Picking a crystal by its shear modulus from crystals that contain hafnium

Suppose we need a shear modulus of 130.4 GPa, within 5.0 GPa, and have 14 crystals that contain hafnium to choose from. Using PET-OMat-S in UPET, we calculate the shear modulus of one candidate after another. Here is the formation energy of each candidate, as found in earlier calculations.

```
candidate  structure  formation energy (eV/atom)
Zr2Hf4CN5         Cm                       -1.70
Hf4ZnSn         C2/m                       -0.22
ZrHf3Mn8        P3m1                       -0.29
Hf2SiC          R-3m                       -0.76
HfTaNb2N4       P3m1                       -1.25
HfTaWC3         I4mm                       -0.47
Zr2HfCrN4       C2/m                       -1.43
Hf3VN4          Imm2                       -1.53
YHfCo11         Imm2                       -0.12
Hf2TaNbC4       C2/m                       -0.83
HfCuSn      P6_3/mmc                       -0.24
HfTaNbN3      P2_1/m                       -1.29
HfNiSi4         R-3m                       -0.35
Hf2Nb2VN5     I4/mmm                       -1.28
```

We can use a trend from earlier results: in crystals that contain hafnium, a higher formation energy usually comes with a lower shear modulus.

First comes ZrHf3Mn8: 39.9 GPa. That is too low, so the next crystal should have a lower formation energy: HfTaNbN3, with -1.29 eV/atom. It gives 129.9 GPa. That is close enough to the target of 130.4 GPa, so this crystal is the answer.